# Search among crystals that contain tungsten for a target phonon-limited resistivity at 300 K

PBEsol calculations in the unnamed code are run one candidate at a time to find which of 8 crystals that contain tungsten has a phonon-limited resistivity at 300 K of 8.89 μΩ cm, within 0.70 μΩ cm. The table below lists the Drude plasma energy of each candidate, taken from earlier calculations.

\begin{tabular}{lrr}
\hline
candidate & structure & Drude plasma energy (eV) \\
\hline
TiW2 & I4/mmm & 6.43 \\
VWN & R3m & 4.56 \\
TiIrWMo & F-43m & 4.37 \\
Cu2W & P6/mmm & 4.63 \\
Ta3W2 & I4/mmm & 7.36 \\
NbWC & Pmn2\_1 & 5.18 \\
TaNbW2 & Heusler & 8.21 \\
Ta2RuW & P4/mmm & 4.26 \\
\hline
\end{tabular}

Guiding the choice here is a trend from earlier results for crystals that contain tungsten, in which a higher Drude plasma energy mostly comes with a lower phonon-limited resistivity at 300 K.

VWN is the first candidate. Its phonon-limited resistivity at 300 K is 26.92 μΩ cm. Too high. Next comes TiW2, whose Drude plasma energy is higher at 6.43 eV, and it gives 11.88 μΩ cm. Ta3W2 follows, as its Drude plasma energy of 7.36 eV is higher and the last result was too high. The result is 8.74 μΩ cm. Here the result falls within the tolerance, identifying this crystal as the one looked for.